Which of 11 crystals that contain zirconium has a band gap of 4.1 eV, within 0.2 eV? To answer this, I calculated the band gap of one candidate after another with r2SCANh in VASP 6.6.1. The structures used here are those obtained from an earlier relaxation with PBEsol. The mean atomic mass of each candidate is already known and is listed in the following table.

| candidate | structure | mean atomic mass (u) |
|---|---|---|
| ZrHfTi2O8 | P2 | 41.1 |
| ZrTiPb2O6 | P4mm | 64.9 |
| ZrTeO4 | Cmmm | 47.1 |
| ZrCoBi | half-Heusler | 119.7 |
| ZrTiPb2O6 | P4/mmm | 64.9 |
| ZrGeO4 | Pc | 38.0 |
| ZrSiO4 | I4_1/amd | 30.6 |
| BaCaZr2O6 | P4/mmm | 45.6 |
| PbZrO3 | cubic perovskite | 69.3 |
| BaSrZr2O6 | P4/mmm | 50.3 |
| ZrHfSi2O8 | I-4m2 | 37.8 |

In earlier results for crystals that contain zirconium, the ones whose mean atomic mass is higher mostly have a band gap that is smaller. This trend, which I apply only within crystals that contain zirconium, guided the choice.

For the first candidate, ZrTiPb2O6 (P4/mmm), the calculation gives 2.7 eV.

To raise the result, I turned to ZrHfTi2O8, which has a lower mean atomic mass of 41.1 u. Its result is 4.1 eV.

With this result, the crystal meets the target value 4.1 eV, and no further candidates were needed.